I search 14 crystals that contain zinc for an effective electron mass of 0.74 mₑ, allowing 0.01 mₑ. One candidate at a time, I compute the effective electron mass with PBEsol in VASP.

For each candidate I already know the band gap from earlier calculations:

```
candidate      structure  band gap (eV)
ZnIn2O4             Pnma            0.7
Mg2ZnCdSO3            Pm            0.7
ZnSnO3            I4/mcm            0.5
Zn3In3As2PTe3         Cm            0.3
Zn5SeS4               Cm            1.8
Zn3CdTe4              Cm            1.0
Zn5HgSe6              Pm            0.6
Zn3AlGaO6            R3m            1.3
ZnTl3Cl5          I4/mcm            3.1
Zn5SeS4             Imm2            1.8
Zn2SnO4             Pbam            1.3
ZnHgSiSe4            I-4            1.0
Zn8Te4Se3S         I-4m2            0.9
Zn3Cd5Se4S4           Cm            0.7
```

In earlier results for crystals that contain zinc, the effective electron mass is mostly larger when the band gap is larger. This tells me which candidate to try.

1. My first choice is Mg2ZnCdSO3, which gives 0.22 mₑ.
2. To bring the value up I need a larger band gap, so I calculate Zn5SeS4 (Cm) (1.8 eV) and find 0.15 mₑ.
3. The result for Zn5SeS4 (Cm) moved away from the target, against the rule of thumb. So the band gap is not all that counts, and I continue the search. To bring the value up I need a larger band gap, so I calculate ZnTl3Cl5 (3.1 eV) and find 0.74 mₑ.

This crystal meets the requirement, and the search ends.